## Finding the strain along [11-20] under uniaxial stress that gives Se (P3_221) a chosen transverse strain

For Se (P3_221), the transverse strain should reach 0.37 %, within 0.04 %. The task is to find the strain along [11-20] under uniaxial stress at which this happens. Each run is a PBE+D3(BJ) calculation in Quantum ESPRESSO 7.5. Runs are possible only at the following settings: -1.6, -0.8, +0.8 and +1.6 %.

The first calculation is at +1.6 %. The result is −0.37 %.
So far the result is too low. Since a crystal that is stretched in one direction usually shrinks across it, the next setting should be −0.8 %. The run with −0.8 % gives 0.22 %.
A linear estimate from the last two runs puts the target near −1.41 %. The closest setting I can use is −1.6 %. The result there is 0.37 %.
The result matches 0.37 % within the tolerance. So the search stops after three runs.